Among crystals that contain arsenic, a crystal with a given Debye temperature

To find which of 10 crystals that contain arsenic reaches a Debye temperature of 171 K within 8 K, calculations with PBEsol+D3(BJ) in VASP 6.6.1 are made candidate by candidate. Each candidate's mean atomic mass is known beforehand and appears in the table below.

| candidate | structure | mean atomic mass (u) |
|---|---|---|
| MgGeAsP | I2_12_12_1 | 51 |
| TlAs | zinc blende | 140 |
| Al4SbAs3 | P-43m | 57 |
| Al4As3P | Amm2 | 45 |
| Al4AsP3 | P-43m | 34 |
| In4SbAs3 | P-43m | 101 |
| Al4As3P | P-43m | 45 |
| GaAs | zinc blende | 72 |
| Sr3BiAs | Pm-3m | 109 |
| Ga4SbAs3 | P-43m | 78 |

The choice is guided by earlier results for crystals that contain arsenic: in these, a higher mean atomic mass mostly comes with a lower Debye temperature.

First comes In4SbAs3, with a Debye temperature of 218 K.

With the result above the target, Sr3BiAs is chosen for its higher mean atomic mass of 109 u. It gives 212 K.

Too high a result calls for a higher mean atomic mass, and TlAs, with 140 u, gives 172 K.

Since this is within the tolerance of the target value, this crystal is the one that was looked for, found after three runs.